### The shear modulus of crystals that contain boron: a screening study

Here the question is which of 16 crystals that contain boron reaches a shear modulus of 219.8 GPa, give or take 6.0 GPa. The shear modulus is computed for one candidate at a time, with MACE-MPA-0 in MACE. The table below gives the formation energy for each candidate, taken from earlier calculations.

| candidate | structure | formation energy (eV/atom) |
|---|---|---|
| Ga2InB2Sb5 | R3m | 0.24 |
| MnMoB2 | I-4m2 | -0.45 |
| GaB3P4 | P-43m | -0.20 |
| MnAl2B6 | C2/m | -0.13 |
| Ti5NiSi2B | Amm2 | -0.68 |
| Sc2Hf3BC4 | R3m | -0.64 |
| SrMgB8 | Pmn2_1 | -0.05 |
| Al2InBSb2P2 | Pmm2 | -0.02 |
| Fe4NiPtB6 | C2/m | -0.21 |
| Ti2MnB6 | R-3m | -0.80 |
| YRe2SiB | Cmcm | -0.48 |
| Ga2B3P5 | Imm2 | -0.19 |
| Al2InBSb2AsP | Pmm2 | -0.01 |
| Hf5B4N | R-3m | -0.72 |
| Al2CuB6 | C2/m | 0.05 |
| Co8BC3 | C2/m | 0.07 |

Among crystals that contain boron, a higher formation energy has mostly gone with a lower shear modulus in earlier results. This guides which candidate to try next. Sc2Hf3BC4 is the first candidate. Its result is 110.8 GPa. This is too low, so we move to a crystal with a lower formation energy: Ti2MnB6, with -0.80 eV/atom. It gives 221.1 GPa. With this result inside the tolerance, the search stops here, after two runs.